### Finding the share of Te replaced by Se at which ZnCd3Te3S (Amm2) reaches a target formation energy

Which share of Te replaced by Se gives ZnCd3Te3S (Amm2) a formation energy of −0.5728 eV/atom? We accept results within 0.0100 eV/atom. The calculations use VASP 6.6.1 with PBEsol. The available settings are 0, 33.3, 66.7 and 100 %. Runs at any other setting are not possible.

At 33.3 %, the first run gives −0.4260 eV/atom. Too high. With only one point, the direction is unclear. A run at 66.7 % gives −0.4844 eV/atom. Still not there. We continue in the same direction to 100 %, which gives −0.5720 eV/atom. That is within the tolerance, so the search stops here.